# Searching crystals that contain molybdenum for a wanted formation energy

Here we search among crystals. There are 10 crystals that contain molybdenum to choose from. We want a formation energy of −0.9343 eV/atom (within 0.0600 eV/atom). Each calculation uses SIESTA with PW91 and covers one candidate. The table below lists the mean atomic mass of each candidate. These values are already known.

| candidate | structure | mean atomic mass (u) |
|---|---|---|
| HfMoCN | P3m1 | 75.11 |
| Re2MoO9 | Cmmm | 51.03 |
| ZrMoN2 | P-6 | 53.80 |
| TaMo5 | P2/m | 110.12 |
| Hf4Mo2CN5 | P-3m1 | 82.33 |
| NbMoN2 | P-6 | 54.22 |
| Cr2MoO9 | Cmmm | 28.66 |
| NbNi6Mo | Pmm2 | 67.63 |
| HfMoN2 | P-6 | 75.61 |
| TiMoN2 | P-6 | 42.96 |

For crystals that contain molybdenum, past results show a trend. When the mean atomic mass is higher, the formation energy is mostly higher as well. We let this guide the search.

First up: Cr2MoO9. We get a formation energy of −1.6567 eV/atom. To bring the value up, the next candidate has a higher mean atomic mass: NbMoN2 (54.22 u). The result is −0.9216 eV/atom. NbMoN2 gives −0.9216 eV/atom. That meets the target of −0.9343 eV/atom. It took two runs.